Locating the biaxial strain in the (110) plane that yields a desired volume per atom for ZrGeO4 (I-4m2)

For ZrGeO4 (I-4m2), we vary the biaxial strain in the (110) plane until the volume per atom matches 12.304 Å³ to within 0.020 Å³, calculated with PBEsol+D3(BJ)-ATM in the unnamed code. Runs can be carried out only at 0, +1.5, +3 and +4.5 %, with no intermediate settings.

The search begins at +3 %, with a result of 12.602 Å³.

The value obtained so far is too high. It is known that stretching a crystal usually gives it more volume, so the search moves to 0 % and obtains 12.306 Å³. This lies within the tolerance, and the search ends after two runs.